**Locating the thickness of a film with (10-10) faces at which Ti3Al2Mo (P-3m1) attains a target mean nearest-neighbour distance**

We determine the thickness of a film with (10-10) faces at which the mean nearest-neighbour distance of Ti3Al2Mo (P-3m1) reaches 2.662 Å within 0.001 Å, using r2SCAN calculations in the unnamed plane-wave code. Calculations are available only at the following settings: 3.9, 7.7, 11.6 and 15.4 Å.

Starting at 11.6 Å, the calculation returns 2.671 Å.

This is above the target. A second run at 15.4 Å establishes the direction and gives 2.676 Å.

The step went the wrong way. A run on the opposite side, at 7.7 Å, gives 2.662 Å.

As this is within tolerance of the target value, no further runs are needed.